At which share of As replaced by N does the volume per atom of Ga3In2As5 (C2) come to 14.46 Å³, within 0.60 Å³? Calculations with r2SCAN in the unnamed code answer this. Results are available for 0, 40, 60, 80 and 100 %, and nowhere in between.

Starting at 60 % gives a value of 16.93 Å³. Too high so far. A single point cannot tell which way the value moves, so another run is made at 0 %, giving 24.89 Å³. Following a straight line through the last two points, the target should be reached near 79 %. At 80 %, the closest available setting, the result is 14.81 Å³. With the target of 14.46 Å³ met within the tolerance, the search ends.

Below is a record of each run described so far, listed in the order in which it was carried out.

| share replaced (%) | volume per atom (Å³) |
|---|---|
| 60 | 16.93 |
| 0 | 24.89 |
| 80 | 14.81 |